The aim is to identify one of 13 indium vacancies with a defect formation energy of 2.249 eV, accurate to 0.100 eV, and MACE-MPA-0+D3(BJ) calculations in MACE are carried out candidate by candidate.

The table below lists the outward shift of the neighbours of each candidate, taken from earlier calculations.

| candidate | crystal structure | defect | mean outward shift of neighbours (Å) |
|---|---|---|---|
| Ga2In3Sb2As3 | R3m | In vacancy (next to 1 As and 3 Sb), cell of 29 atoms | -0.517 |
| GaInCu2O4 | P-3m1 | In vacancy, cell of 31 atoms | 0.086 |
| GaIn3Te4 | P3m1 | In vacancy (site 1 of 3), cell of 31 atoms | -0.597 |
| AlInSbP | R3m | In vacancy, cell of 27 atoms | -0.219 |
| GaInTe2 | P-6m2 | In vacancy, cell of 31 atoms | -0.620 |
| Sc3AlIn2N6 | P4mm | In vacancy (site 2 of 2), cell of 47 atoms | 0.037 |
| Al2GaInP4 | P-42m | In vacancy, cell of 31 atoms | -0.258 |
| In5SbP4 | I-4 | In vacancy (next to 4 P), cell of 29 atoms | -0.243 |
| Al2InAs3 | P3m1 | In vacancy, cell of 23 atoms | -0.427 |
| GaInO3 | R3c | In vacancy, cell of 39 atoms | 0.140 |
| In6SbAsP4 | C222 | In vacancy (next to 1 As, 2 P and 1 Sb), cell of 23 atoms | -0.619 |
| Al2In3AsP4 | R3m | In vacancy (next to 1 As and 3 P), cell of 29 atoms | -0.374 |
| Ga2InP3 | P6_3mc | In vacancy, cell of 35 atoms | -0.375 |

The choice of candidates was guided by earlier results for indium vacancies, in which a larger outward shift of the neighbours is mostly accompanied by a higher defect formation energy. Beginning with the In vacancy in GaIn3Te4, one obtains a defect formation energy of 1.813 eV. Too low a result leads next to the In vacancy in Ga2In3Sb2As3, whose outward shift of the neighbours of -0.517 Å is larger, and the calculation gives 0.686 eV. That the In vacancy in Ga2In3Sb2As3 moves the result away from the target shows the limits of the rule of thumb, since the outward shift of the neighbours is not all that counts. As the result falls short of the target, the search turns to a crystal with a larger outward shift of the neighbours, namely the In vacancy in Al2GaInP4 (-0.258 Å), and obtains 2.991 eV. Drawing a straight line through the two most recent results places the target at an outward shift of the neighbours of roughly -0.341 Å, which leads to the In vacancy in Al2In3AsP4 (-0.374 Å) and a result of 2.880 eV. Too high a result leads next to the In vacancy in Al2InAs3, whose outward shift of the neighbours of -0.427 Å is smaller, and the calculation gives 2.288 eV. This value matches the target of 2.249 eV within the tolerance, so this crystal is the one sought.